The task is to find, among 8 crystals of space group I4/mmm, a crystal with an effective electron mass of 0.38 mₑ to within 0.01 mₑ. Each candidate is calculated in turn with LDA in SIESTA. Before these calculations, the structures had been relaxed with PBEsol. The candidates and their band gaps, known from earlier calculations, are listed below.

```
candidate,band gap (eV)
K3Ca2Cl7,4.538
Na3Ca2Cl7,3.384
Cs3Ca2Cl7,5.037
Rb3Ca2Cl7,4.703
Ba2SnO4,2.574
Ba2SrCaZr4O12,3.091
Ba3In2O6,0.899
Hf2Pb3S7,0.332
```

Among crystals of space group I4/mmm, a larger band gap has mostly gone with a larger effective electron mass in earlier results, which helped direct the search. We begin with K3Ca2Cl7, which gives 0.43 mₑ. With the result too high, the search moves to Na3Ca2Cl7, whose band gap of 3.384 eV is smaller, and obtains 0.51 mₑ. Against the rule of thumb, the step to Na3Ca2Cl7 moved the result away from the target. The band gap is therefore not all that matters, and we carry on. To bring the result down, we choose a crystal with a smaller band gap, Ba3In2O6 at 0.899 eV, which gives 0.29 mₑ. With the result too low, the search moves to Ba2SnO4, whose band gap of 2.574 eV is larger, and obtains 0.38 mₑ. Its value matches the target of 0.38 mₑ within the tolerance, so this crystal is the one the search was looking for.